This section determines the strain along [100] under uniaxial stress that gives Fe4Co5Ni (P4/mmm) a uniaxial stress of 1.353 GPa, within 0.200 GPa, from PET-OMat-S calculations in UPET. The available settings are limited to -3, -1.5, +1.5 and +3 %.

We start at +1.5 % and obtain 0.967 GPa. So far the result is too low. From physics, more stretching needs more tensile stress. This points to +3 %, and the run gives 1.901 GPa. No setting meets the tolerance. The target of 1.353 GPa lies between the results for +1.5 % and +3 %, which are neighbouring settings, but neither result falls within the tolerance. The closer of the two is +1.5 %, with 0.967 GPa. A linear interpolation between the two results reaches the target at about +2.1 %.